**Finding a crystal with a given maximum zone-centre phonon frequency without LO shift among crystals of space group P3m1**

Which of 8 crystals of space group P3m1 has a maximum zone-centre phonon frequency without LO shift of 151 cm⁻¹, to within 10 cm⁻¹? Calculations with rVV10 in the unnamed plane-wave code, one candidate at a time, answer this.

Earlier calculations give the following volumes per atom for the candidates.

| candidate | volume per atom (Å³) |
|---|---|
| Mo4Te7Se | 25.874 |
| BiTeI | 39.121 |
| W4TeS7 | 19.471 |
| WTeS | 22.444 |
| W2MoO6 | 11.643 |
| V2TeSe2S | 21.605 |
| GeBiSb3Te7 | 33.521 |
| HfSeS | 24.224 |

Previous results for crystals of space group P3m1 point to a trend: a larger volume per atom mostly comes with a lower maximum zone-centre phonon frequency without LO shift. The search follows this trend.

1. The first candidate is W4TeS7, and its maximum zone-centre phonon frequency without LO shift comes out as 410 cm⁻¹.
2. This is above the target, so we move to a crystal with a larger volume per atom, namely GeBiSb3Te7 (33.521 Å³), which gives 156 cm⁻¹.

The result meets the target of 151 cm⁻¹, so this is the crystal we wanted.